Which of 11 crystals of space group P6/mmm that contain carbon has a density of 9.790 g/cm³, within 0.400 g/cm³? The density is calculated for one candidate at a time, with PBE in VASP 6.6.1.

The following table gives the known mean atomic mass of each candidate.

<table>
<tr><th>candidate</th><th>mean atomic mass (u)</th></tr>
<tr><td>InC6</td><td>26.7</td></tr>
<tr><td>PbC6</td><td>39.9</td></tr>
<tr><td>NaPt3C</td><td>124.0</td></tr>
<tr><td>PrRh3C2</td><td>78.9</td></tr>
<tr><td>TaC2</td><td>68.3</td></tr>
<tr><td>ScZn3C2</td><td>44.2</td></tr>
<tr><td>LiZnC12</td><td>15.5</td></tr>
<tr><td>YZn3C2</td><td>51.5</td></tr>
<tr><td>LaZn3C2</td><td>59.8</td></tr>
<tr><td>LaRu3C2</td><td>77.7</td></tr>
<tr><td>TiC2</td><td>24.0</td></tr>
</table>

Among crystals of space group P6/mmm that contain carbon, a higher mean atomic mass has mostly been found together with a higher density in earlier results, and the selection was guided accordingly.

First, LiZnC12 is calculated, giving a density of 1.913 g/cm³. With the result too low, PrRh3C2 is taken next, as its mean atomic mass of 78.9 u is higher. It gives 10.064 g/cm³. The target 9.790 g/cm³ is thereby met, so this crystal was taken as the one looked for.